The question here is which of 10 films that contain tantalum reaches a density of states near the Fermi level of 0.54 states/eV per atom, within 0.02 states/eV per atom. Candidates are calculated one after the other with PBEsol, using the unnamed code.

Listed below is the mean nearest-neighbour distance for each candidate, known from calculations carried out earlier.

| candidate | crystal structure | film | mean nearest-neighbour distance (Å) |
|---|---|---|---|
| Ta2RuW(110) | P4/mmm | 11.2 Å | 2.673 |
| TaAlSi(001) | – | 8 Å, Al at the surface | 2.667 |
| TiTaNb2C4(110) | P4mm | 4.4 Å | 2.126 |
| Ta2Nb3VC3(11-20) | – | 9 Å, V at the surface | 2.090 |
| Ta2AsP(11-20) | – | 10 Å, As at the surface | 2.503 |
| Ta4W(100) | I4/m | 3.6 Å | 2.646 |
| HfTa2Si6(001) | C222 | 19.9 Å | 2.582 |
| TaSiC2(11-20) | – | 10 Å, Ta at the surface | 1.905 |
| TaWMo(100) | I4mm | 6.4 Å | 2.609 |
| TiTaCN(11-20) | R3m | 9.2 Å | 2.084 |

Earlier results for films that contain tantalum show that those with a larger mean nearest-neighbour distance mostly have a higher density of states near the Fermi level. This guides the choice of candidates. For the first candidate, TaSiC2(11-20), the calculation gives 0.25 states/eV per atom. The last result is too low, so a crystal with a larger mean nearest-neighbour distance is next: TiTaNb2C4(110), whose mean nearest-neighbour distance is 2.126 Å. It gives 0.40 states/eV per atom. Too low, so the next choice is Ta2AsP(11-20), whose mean nearest-neighbour distance is larger (2.503 Å). The result is 0.55 states/eV per atom. This crystal fits the search, and no further candidates are needed.